Target: a formation energy of −1.4135 eV/atom, within 0.1000 eV/atom, from a pool of 14 crystals of space group R-3m. Each run covers one candidate, using PBEsol in VASP.

Earlier calculations give the mean nearest-neighbour distance of each candidate, listed below.

```
candidate	mean nearest-neighbour distance (Å)
Cu2SeO	2.2382
Hf2Ta3C5	2.2399
CoNiMo2Si2	2.3731
NbInO2	2.3276
Ti2CN	2.1234
TlSbTe2	3.1332
Zn2Al3GaO8	1.9297
Ta2AlB6	1.9518
LaScAl2N4	2.1820
Al2Co2Ag	2.4983
TiWC2	2.1531
BaSnF6	2.0837
NbRu	2.7512
Pb5SeS4	2.9625
```

The choice is guided by earlier results for crystals of space group R-3m: where the mean nearest-neighbour distance is larger, the formation energy is mostly higher as well.

1. Starting from TiWC2, the calculated formation energy is −0.5146 eV/atom.
2. The value lies above the target. Next is Zn2Al3GaO8, whose mean nearest-neighbour distance of 1.9297 Å is smaller, and it gives −2.5194 eV/atom.
3. The linear estimate from the last two results is a mean nearest-neighbour distance of about 2.0529 Å. BaSnF6, with 2.0837 Å, is nearest among those left and gives −3.0992 eV/atom.
4. The rule of thumb fails for BaSnF6, whose result moved away from the target. Mean nearest-neighbour distance is not everything, so we keep going. With the result too low, we turn to Ti2CN, which has a larger mean nearest-neighbour distance (2.1234 Å). Result: −1.4684 eV/atom.

The search is therefore over: this crystal meets −1.4135 eV/atom.